The question considered is which of 12 crystals that contain tantalum reaches a maximum zone-centre phonon frequency without LO shift of 409.6 cm⁻¹, with a tolerance of 20.0 cm⁻¹. The maximum zone-centre phonon frequency without LO shift is computed candidate by candidate, with PBE+D3(BJ) in the unnamed plane-wave code.

The table below lists, for each candidate, the mean nearest-neighbour distance obtained in earlier calculations.

| candidate | structure | mean nearest-neighbour distance (Å) |
|---|---|---|
| TaPtS4 | P2/m | 2.427 |
| TaBiC2 | P6_3mc | 2.120 |
| TaWSe4 | P-6m2 | 2.563 |
| TaSeS | P-6m2 | 2.532 |
| TaWAs2Cl2 | P-6m2 | 2.624 |
| TaSn2SeS5 | Cm | 2.492 |
| TaSbBr8 | P2/m | 2.563 |
| HfTaSe4 | C2/m | 2.613 |
| TaS2 | P6_3/mmc | 2.467 |
| TaSbC2 | R3m | 2.093 |
| TaS2 | CdI2 type | 2.466 |
| TaCl5 | P2_1/c | 2.292 |

The choice of candidate is guided by earlier results for crystals that contain tantalum: where the mean nearest-neighbour distance is larger, the maximum zone-centre phonon frequency without LO shift is mostly lower. The search starts with TaWAs2Cl2, which gives 299.7 cm⁻¹. Since the result is below target, TaSeS is chosen for its smaller mean nearest-neighbour distance of 2.532 Å. It gives 386.7 cm⁻¹. On a straight line through the last two points, the target corresponds to a mean nearest-neighbour distance of approximately 2.508 Å. The nearest remaining crystal, TaSn2SeS5 (2.492 Å), gives 356.5 cm⁻¹. TaSn2SeS5 moved the result away from the target, showing that the mean nearest-neighbour distance is not all that matters. Since the result is below target, TaPtS4 is chosen for its smaller mean nearest-neighbour distance of 2.427 Å. It gives 346.0 cm⁻¹. Contrary to the tendency assumed, TaPtS4 gives a result further from the target. Other factors besides the mean nearest-neighbour distance evidently play a part. Since the result is below target, TaCl5 is chosen for its smaller mean nearest-neighbour distance of 2.292 Å. It gives 410.1 cm⁻¹. The result is close enough to 409.6 cm⁻¹, so this is the crystal that was looked for. The search took five runs.